**Finding the pressure that gives a target density for K2BrCl (P4/mmm)**

Question: at what pressure does the density of K2BrCl (P4/mmm) reach 2.554 g/cm³, within 0.030 g/cm³? I answered this with PBE calculations in Quantum ESPRESSO. Only 0, 1.5, 3 and 4.5 GPa can be run, and nothing in between.

Starting at 3 GPa gives 2.641 g/cm³. Current result: too high. Pressure raises the density, so the correction points one way, and 0 GPa is the next run. It gives 2.287 g/cm³.

The target lies between the results at 0 GPa and 3 GPa, so next is 1.5 GPa: 2.486 g/cm³. No setting hits the target. 1.5 GPa and 3 GPa are neighbours and bracket 2.554 g/cm³, but neither result is within the tolerance. The closest is 1.5 GPa, at 2.486 g/cm³. Linear interpolation between the two puts the target at about 2.2 GPa.